The task: find, among 12 crystals that contain palladium, a crystal whose maximum zone-centre phonon frequency without LO shift equals 382.41 cm⁻¹ to within 9.00 cm⁻¹. PBEsol calculations in the unnamed plane-wave code handle one candidate at a time. For each candidate, the mean atomic mass is already known:

```
candidate             mean atomic mass (u)
Hf2Pd (I4/mmm)                       154.5
Cu2PdSn (P-6m2)                       88.1
PdWSi (half-Heusler)                 106.1
TiPd3Si8 (Pm-3m)                      49.3
ScPd7As2 (I4/mmm)                     94.0
NiPd (P4/mmm)                         82.6
TiPdSi2 (Pmc2_1)                      52.6
AgAuPd2Sn (P3m1)                     127.3
La2CuPd (P4/mmm)                     111.9
Cu4PdSn (F-43m)                       79.9
Na2PdI6 (Fm-3m)                      101.5
Ni2Pd4Si3 (Amm2)                      69.7
```

Earlier results for crystals that contain palladium show that those with a higher mean atomic mass mostly have a lower maximum zone-centre phonon frequency without LO shift. We use this to guide the choice.

The search begins with PdWSi and obtains 256.74 cm⁻¹. The result falls short of the target. Next comes Ni2Pd4Si3, whose mean atomic mass is lower at 69.7 u, and it yields 387.97 cm⁻¹. The result satisfies the target 382.41 cm⁻¹, so the search ends here. It takes two runs.